Here it is shown how one of 12 crystals that contain barium can be found with a minimum direct gap within 0.10 eV of 0.50 eV. Each calculation is made with PW91 in GPAW 26.7.0 and covers a single candidate. The crystal structures used here had been relaxed beforehand with a different method, PBE.

The table below gives the known mean atomic mass of all candidates.

| candidate | structure | mean atomic mass (u) |
|---|---|---|
| BaSr2MgSi2O8 | P-3m1 | 37.2 |
| BaMg2Bi2 | P-3m1 | 120.8 |
| BaSr2MgGe2O8 | P-3m1 | 43.6 |
| BaSr2MgSn2O8 | P-3m1 | 50.2 |
| Ba2TiSnO6 | Amm2 | 53.7 |
| BaZrO3 | cubic perovskite | 55.3 |
| Ba2HfO4 | I4/mmm | 73.9 |
| Ba2ZrPbO6 | P4/mmm | 66.9 |
| BaCaZr2O6 | Imm2 | 45.6 |
| BaCu2PBr | I4mm | 75.1 |
| BaCaHf2O6 | Pmm2 | 63.0 |
| BaLi2SnSe4 | I-42m | 73.2 |

From earlier results it is known that, for crystals that contain barium, the minimum direct gap is mostly smaller when the mean atomic mass is higher. This rule, which is limited to crystals that contain barium, is followed here.

The first candidate is BaCu2PBr, for which a minimum direct gap of 0.70 eV is obtained. The result lies above the target. For this reason BaMg2Bi2 is taken next, as its mean atomic mass is higher (120.8 u). A value of 0.53 eV is obtained. This result lies within the tolerance, and the search among the crystals is stopped here after two runs.